Which of 14 films that contain sulfur has an electron affinity of 4.65 eV, within 0.08 eV? We calculate electron affinity for one candidate at a time, at the PBE level with GPAW 26.7.0.

From earlier calculations, the band gap of every candidate is already known and is given in the following table.

```
candidate         crystal structure    film  band gap (eV)
CdZnS2(11-20)                   R3m   6.0 Å            2.0
Na2Bi2TeS3(010)                  Cm   6.3 Å            0.5
Pb5SeS4(010)                   C2/m   6.4 Å            0.1
GaCuS2(110)                   I-42d   9.5 Å            1.2
In4SeS5(100)                     C2   9.7 Å            0.8
PbS(110)                  rock salt   4.2 Å            1.8
BaZrS3(001)                    Pnma  14.1 Å            1.1
HfSnS4(110)                    Imma  10.4 Å            1.0
Zn4Te2SeS(010)                   Cm   4.2 Å            2.5
CdBiS2Br(100)                  C2/m   6.6 Å            0.8
SnS2(110)                     Fd-3m   5.3 Å            1.1
Zn2CdS3(100)                  I-4m2   7.9 Å            2.0
Cs2Rb2Se3S3(010)                 Cm  11.9 Å            1.1
CuAsS(010)                     Pnma   3.8 Å            0.0
```

Within films that contain sulfur, previous results link a larger band gap mostly to a smaller electron affinity. The next candidate is chosen with this in mind.

For CdZnS2(11-20), the first candidate, the calculated electron affinity is 3.97 eV. Since the value is too low, GaCuS2(110) is tried next, having a smaller band gap of 1.2 eV. It yields 4.16 eV. Next is In4SeS5(100), whose band gap of 0.8 eV is smaller. Its result is 5.18 eV. A straight line through the last two results puts the target at a band gap of about 1.0 eV. Closest among those left is HfSnS4(110) (1.0 eV), which gives 5.18 eV. Next is BaZrS3(001), whose band gap of 1.1 eV is larger. Its result is 4.62 eV. Matching the target of 4.65 eV, this crystal is the one sought, found after five runs.